I searched for the shear strain between [1-100] and [0001] at which the mean nearest-neighbour distance of GeBi2Sb2Te7 (P3m1) comes to 3.0399 Å, with a tolerance of 0.0007 Å, running rev-vdW-DF2 in VASP. The only settings I can do runs at are 0, +0.75, +1.5 and +2.25 %.

First I tried 0 %. That gives 3.0547 Å. With the first run placed at one end of the range of settings and its result too high, all remaining candidates lie on a single side. Among them, +0.75 % comes next, and it gives 3.0502 Å. A linear estimate from the last two runs gives roughly +2.47 %, so the next run was at +2.25 %, the closest I can do, with 3.0403 Å. Since this is within the tolerance, I ended the search here.